**Target volume per atom: a search across crystals that contain erbium**

This section describes how I searched 11 crystals that contain erbium for a volume per atom of 21.31 Å³ (within 0.30 Å³), computing the volume per atom for each candidate in turn with PBE in VASP.

The mean atomic mass of each candidate is already known and is listed in the following table.

```json
[
  {"candidate": "ErGa2Co3", "structure": "P6/mmm", "mean atomic mass (u)": 80.58},
  {"candidate": "ErFe9Si4", "structure": "I4/mcm", "mean atomic mass (u)": 55.87},
  {"candidate": "Er2Ga8Fe", "structure": "P4/mmm", "mean atomic mass (u)": 86.20},
  {"candidate": "Er2Fe3Ge5", "structure": "Ibam", "mean atomic mass (u)": 86.52},
  {"candidate": "ErFeNiSn3", "structure": "I4/mmm", "mean atomic mass (u)": 106.32},
  {"candidate": "Er4Ga16Co3", "structure": "P4/mmm", "mean atomic mass (u)": 85.28},
  {"candidate": "Er2Ni21B6", "structure": "Fm-3m", "mean atomic mass (u)": 56.27},
  {"candidate": "Er2Al5Ga4Co3", "structure": "Cmcm", "mean atomic mass (u)": 66.08},
  {"candidate": "ErNiSi3", "structure": "Cmmm", "mean atomic mass (u)": 62.04},
  {"candidate": "Er3CrFeS7", "structure": "P6_3", "mean atomic mass (u)": 69.50},
  {"candidate": "Nd5Er2Mn8Si10", "structure": "Cmmm", "mean atomic mass (u)": 71.04}
]
```

Earlier results for crystals that contain erbium show that those with a higher mean atomic mass mostly have a larger volume per atom. I used this to guide the choice of the next candidate.

1. The first candidate is ErGa2Co3, whose volume per atom comes out as 14.72 Å³.
2. Since the result falls short of the target, the next candidate has a higher mean atomic mass. I took ErFeNiSn3 (106.32 u) and obtained 21.29 Å³.

With this result, the crystal meets the target value 21.31 Å³, and no further candidates were needed.